The aim is to find the biaxial strain in the (001) plane at which AlInSbAs (Pmm2) has a maximum zone-centre phonon frequency without LO shift of 309.41 cm⁻¹ to within 0.50 cm⁻¹. Each run is a PBE calculation in VASP 6.6.1. Only -1, -0.5, 0, +0.5 and +1 % can be used as settings for the runs.

Starting from 0 % gives 315.04 cm⁻¹. The result is above the target. A run at -1 % shows which way to move, giving 320.31 cm⁻¹. A straight line through the two latest results crosses the target at roughly +1.07 %. With +1 % as the nearest available setting, the run gives 309.76 cm⁻¹. This is within the tolerance, so the search ends after three runs.

The table gives every run in the order of execution.

| strain (%) | max. phonon at Γ, no LO shift (cm⁻¹) |
|---|---|
| 0 | 315.04 |
| -1 | 320.31 |
| 1 | 309.76 |